# A search over crystals of space group P2_1/m for a given volume per atom

We want to find, among 12 crystals of space group P2_1/m, one with a volume per atom of 37.556 Å³, give or take 0.600 Å³. I calculate the volume per atom with rVV10 in the unnamed plane-wave code for one candidate after the other.

The mean atomic mass of each candidate is already known and is listed below.

| candidate | mean atomic mass (u) |
|---|---|
| AgCSN | 41.5 |
| ZnSnO2 | 54.0 |
| Ge2Te | 91.0 |
| HfS3 | 68.7 |
| ZnPbO2 | 76.1 |
| Ge2TeS | 76.2 |
| ZrTiSe2S2 | 60.2 |
| Sn2Te | 121.7 |
| SnH9C3Br | 17.4 |
| SnH9C3I | 20.8 |
| ZnGeO2 | 42.5 |
| WMoTe4 | 131.7 |

What helps here is that, for crystals of space group P2_1/m, earlier results show a higher mean atomic mass mostly going with a larger volume per atom. I picked candidates on that basis. I started with SnH9C3I, which gave 13.196 Å³. The value is too low, so the next choice was Sn2Te, whose mean atomic mass is higher at 121.7 u. It came out at 37.888 Å³. That matches the target of 37.556 Å³ within the tolerance, so this is the crystal I was looking for. It took two runs to find it.